## Tuning the mean nearest-neighbour distance of Sn2SeS3 (R-3m) by share of Sn replaced by Ge

This section finds the share of Sn replaced by Ge at which the mean nearest-neighbour distance of Sn2SeS3 (R-3m) comes to 2.52 Å, within 0.01 Å, using calculations with PET-OMAD-S in UPET. Calculations are available only at 0, 25, 50, 75 and 100 %.

The first run, at 50 %, gives 2.48 Å. The value is too low, and a single run does not tell which direction to take, so a second run follows at 25 %, giving 2.52 Å. That is close enough to the target of 2.52 Å, and the search stops here.